Matching a set effective hole mass among crystals of space group Cm

Among 15 crystals of space group Cm, the search looks for an effective hole mass of 0.28 mₑ, within 0.03 mₑ. Each candidate is calculated in turn with LDA in CP2K.

For each candidate, the band gap from earlier calculations is as follows.

| candidate | band gap (eV) |
|---|---|
| Ga3AlN4 | 2.517 |
| Y2Sc4InN7 | 0.400 |
| Si11Ge | 0.325 |
| Mg2ZnCdTe4 | 1.355 |
| Mo4Se5S3 | 0.746 |
| Ga4SeS3 | 1.195 |
| YAl2Ga2InSb6 | 0.356 |
| Ga3AlAs4 | 0.634 |
| Zn4Te3S | 0.600 |
| Cd5HgTe6 | 0.417 |
| Zn4TeSe3 | 0.795 |
| Al4Se3S | 1.076 |
| ScAl3O6 | 4.211 |
| Mg3ZnTe4 | 1.636 |
| MgCdSeS | 1.354 |

Earlier results for crystals of space group Cm show that those with a larger band gap mostly have a larger effective hole mass. This guides the choice here.

The first candidate is Mo4Se5S3. Its effective hole mass comes out at 0.81 mₑ. Too high. Next comes Si11Ge, with a smaller band gap of 0.325 eV, giving 0.26 mₑ. This crystal is the one looked for, found after two runs.